**Finding the thickness of a film with (110) faces that sets the work function of NiSi2 (fluorite)**

Which thickness of a film with (110) faces brings the work function of NiSi2 (fluorite) to 4.680 eV? We accept results within 0.002 eV. Each run is done with Quantum ESPRESSO at the PBEsol level. Only the settings 3.8, 7.6, 11.4 and 15.2 Å are available for runs.

We start at 7.6 Å. The result is 4.675 eV. Too low so far. We do not yet know which way to move, so we test 11.4 Å. This gives 4.679 eV. We have our setting. 11.4 Å yields 4.679 eV, within range of 4.680 eV, after two runs.